Among 14 films with (11-20) faces, the aim was to find one with an electron affinity of 2.781 eV, within 0.080 eV. Each candidate was calculated separately with vdW-DF-cx in SIESTA. For the geometry, structures that had previously been relaxed with PBEsol were used. Before the search, the band gap of each candidate was collected from earlier calculations:

| candidate | crystal structure | film | band gap (eV) |
|---|---|---|---|
| GaBSbN(11-20) | P3m1 | 3.4 Å | 1.5 |
| HfSiC2(11-20) | – | 10 Å, Hf at the surface | 0.8 |
| InAgO2(11-20) | R-3m | 9.9 Å | 0.5 |
| Al3As2P(11-20) | P3m1 | 5.9 Å | 0.3 |
| Ga2PN(11-20) | R3m | 3.5 Å | 2.5 |
| MgZn2CdS4(11-20) | R3m | 3.9 Å | 3.1 |
| InN(11-20) | wurtzite | 3.5 Å | 1.3 |
| SnC(11-20) | wurtzite | 3.5 Å, H-capped | 3.9 |
| GaInSbAs(11-20) | P3m1 | 6.5 Å | 0.7 |
| Al2Ga3SbAs4(11-20) | R3m | 8.2 Å | 0.9 |
| AlAuTe2(11-20) | R3m | 8.9 Å | 1.4 |
| LiNbO3(11-20) | R3c | 5.1 Å | 3.5 |
| SnPbSeS(11-20) | R3m | 4.2 Å | 1.3 |
| Al2AsP(11-20) | R3m | 15.8 Å | 1.0 |

The choice was guided by earlier results for films with (11-20) faces, in which a larger band gap was mostly found together with a smaller electron affinity. I started with SnC(11-20), which gave 1.603 eV. This was too low, so a crystal with a smaller band gap was chosen next: MgZn2CdS4(11-20), whose band gap was 3.1 eV. It gave 3.005 eV. A linear estimate based on the last two results gave a band gap of about 3.2 eV. The closest remaining candidate, LiNbO3(11-20) at 3.5 eV, gave 2.751 eV. The result was within the tolerance, so this crystal was the one looked for.